For MgCd2S3 (P3m1), the question was at which biaxial strain in the (0001) plane its minimum direct gap would equal 3.001 eV, within 0.010 eV. It was answered with GLLB-SC calculations run in GPAW 26.7.0. Relaxed structures were taken from prior PBEsol calculations. Only 0, +1.2, +2.4 and +3.6 % were available as settings for the runs.

The starting point was 0 %, where the value came out as 3.111 eV. The value from the first run, made at the edge of the available settings, was too high. This left settings on one side only. +1.2 % came next and gave 3.094 eV. This moved toward the target without reaching it, so the search continued in the same direction to +2.4 %, which gave 3.003 eV. The result matched the target of 3.001 eV within the tolerance, and no further runs were made.